Finding the strain along [100] under uniaxial stress at which OsSbS (P2_1/c) has a desired minimum direct gap

Using GPAW with PBEsol, we searched for the strain along [100] under uniaxial stress that brought the minimum direct gap of OsSbS (P2_1/c) to 1.26 eV, within a tolerance of 0.01 eV. Only the settings 0, +1.5, +3 and +4.5 % were available for the calculations.

The search began at 0 %, which gave 1.32 eV. With the first result too high at an end of the available range, all remaining candidates lay on a single side. +3 % was tried next and gave 1.18 eV. Drawing a straight line through the last two points gave an estimate of about +1.3 %. The nearest available setting was +1.5 %, which gave 1.26 eV. The result was accordingly accepted as matching the target of 1.26 eV, and the search was stopped.